This search looks for the biaxial strain in the (0001) plane that gives TiMnO3 (R-3) a mean nearest-neighbour distance of 1.906 Å, allowing 0.002 Å. All runs are done in VASP 6.6.1 with PBEsol. Only the settings -4.5, -3, -1.5 and 0 % are accessible to the calculations.

The first run, at 0 %, gives 1.920 Å.
The current value is too high. Since stretching a crystal usually moves its atoms apart, the next run moves to -3 %, which gives 1.902 Å.
The runs at -3 % and 0 % lie on either side of the target. A run at -1.5 %, between them, yields 1.911 Å.
Final state of the search: no setting within the tolerance. The results for the neighbouring settings -3 % and -1.5 % enclose 1.906 Å. Of the two, -3 % comes closest, at 1.902 Å. The straight-line estimate for reaching the target is about -2.3 %.